We look among 11 crystals of space group P1 that contain carbon for one with a density of 2.09 g/cm³, within 0.30 g/cm³. The density is calculated with PBE in VASP, one candidate after another.

Before the search begins, the mean atomic mass is known for all candidates. The values are listed below.

```
candidate  mean atomic mass (u)
B3C                        11.1
TiTaAlWC4                  61.0
Zr2SiC2                    46.9
Si5Pb11C4                 123.4
Ti4C3                      32.5
W2C3                       80.7
SiC7                       14.0
C3N                        12.5
SiPb2C13                   37.4
Si2C3                      18.4
Si15C7                     23.0
```

To guide the choice, we rely on earlier results for crystals of space group P1 that contain carbon: in these, a higher mean atomic mass is mostly found together with a higher density. For Ti4C3, the first candidate, the calculation yields 4.72 g/cm³. Since the value is too high, we choose C3N, which has a lower mean atomic mass of 12.5 u. The calculation yields 2.74 g/cm³. This is too high, so the next candidate should have a lower mean atomic mass. We take B3C, with a mean atomic mass of 11.1 u, and obtain 2.27 g/cm³. Since the result falls within the tolerance, the search ends with this crystal.